# Adjustment of biaxial strain in the (0001) plane to reach the required band gap of Ga2In2Se3S (P3m1)

This memo records a search for the biaxial strain in the (0001) plane at which Ga2In2Se3S (P3m1) has a band gap of 2.0 eV, within 0.1 eV, using PBE0@PBE in GPAW 26.7.0. The crystal structures were relaxed beforehand with a different method, PBE+D3(BJ). Calculations can be carried out for -2, -1, 0 and +1 % only, and at no other setting.

Run 1 at 0 %: 1.7 eV. Since the result falls short of the target and a single point gives no direction, a probe at +1 % follows. It returns 1.4 eV. Drawing a straight line through the last two points puts the target near -1.0 %. The run at -1 %, the closest available setting, gives 2.0 eV. This is within tolerance of the target, and the search ends.